# Searching crystals that contain sodium for a wanted band gap

Which of 10 crystals that contain sodium has a band gap of 2.3 eV, within 0.2 eV? To answer this, we run PBE+D3(BJ) calculations in Quantum ESPRESSO, one candidate at a time.

Each candidate's volume per atom is known from earlier calculations. The values are as follows.

```
candidate           volume per atom (Å³)
RbNaI2O8 (R3m)                      29.2
Na4SrS2F2 (P4/mmm)                  25.5
RbNaCl2O8 (R3m)                     17.9
NaCl (rock salt)                    21.8
KNaHgTe2 (P-4m2)                    36.5
Na5PH2 (P4/mmm)                     20.7
Na3Sb (Fm-3m)                       25.0
RbNaBr2O8 (R3m)                     21.3
NaSi2N3 (Cmc2_1)                    10.6
Na2SnH6O6 (R-3)                      9.6
```

Earlier results show a trend for crystals that contain sodium. When their volume per atom is larger, their band gap is mostly smaller, so I let this guide the choice.

We begin the search with RbNaCl2O8. Its band gap comes out as 4.5 eV.

Since the last value is too high, the next candidate is Na4SrS2F2, with a larger volume per atom of 25.5 Å³. We obtain 1.8 eV.

A linear estimate from the last two results points to a volume per atom of about 24.1 Å³. Na3Sb comes closest among those left, with 25.0 Å³, and gives 0.6 eV.

With Na3Sb, the result moves the wrong way, contrary to the rule of thumb. This shows that more than the volume per atom matters, so we keep searching. To raise the result, we look for a crystal with a smaller volume per atom. RbNaBr2O8, at 21.3 Å³, gives 2.2 eV.

The search stops here, after four runs, because this crystal meets the target closely enough.